Finding the share of Zr replaced by Ti that gives ZrO2 (P4_2/nmc) a target lattice parameter a

Aim: find the share of Zr replaced by Ti at which ZrO2 (P4_2/nmc) has a lattice parameter a of 3.60 Å, within 0.01 Å, using SevenNet-0 in SevenNet. Settings are limited to 0, 25, 50, 75 and 100 %.

At 100 %, the first run gives 3.39 Å.

The opening run took the outermost setting and fell short of the target. This leaves a single direction open. Moving to 50 % gives 3.54 Å.

The linear estimate from the last two runs is about 30 %, so the next run is at 25 %, the nearest setting: 3.60 Å.

The result is within tolerance, which ends the search after three runs.